Search for a given longitudinal speed of sound among crystals that contain cobalt

Among 10 crystals that contain cobalt, one is sought whose longitudinal speed of sound equals 6.10 km/s, to within 0.06 km/s. Candidates are calculated one after another with PBEsol, using VASP. For each candidate the volume per atom is known from prior calculations, as set out below.

| candidate | structure | volume per atom (Å³) |
|---|---|---|
| Al3CoNiPt | P4mm | 12.43 |
| CoNiPt | I4mm | 12.12 |
| FeCo2Si | Heusler | 10.65 |
| CoNiRu | P3m1 | 11.55 |
| CoNiSi | half-Heusler | 12.34 |
| SrCo2 | cubic Laves | 16.36 |
| TaCoW2 | F-43m | 14.95 |
| Co3Rh | Cu3Au type | 11.33 |
| In3CoNi2 | Cmmm | 16.72 |
| Na3In2CoO6 | C2/m | 11.45 |

The choice of candidates rests on earlier findings for crystals that contain cobalt, according to which their volumes per atom and longitudinal speeds of sound mostly vary in opposite directions.

The first calculation concerns FeCo2Si and yields a longitudinal speed of sound of 6.62 km/s. Since the value exceeds the target, the search turns to a crystal with a larger volume per atom, namely CoNiPt (12.12 Å³). The result is 5.28 km/s. A linear estimate based on the last two calculations gives a volume per atom of approximately 11.22 Å³. The search continues with Co3Rh, whose volume per atom of 11.33 Å³ is the nearest available, and obtains 6.08 km/s. The result matches the target of 6.10 km/s, so this crystal is the one sought, found after three runs.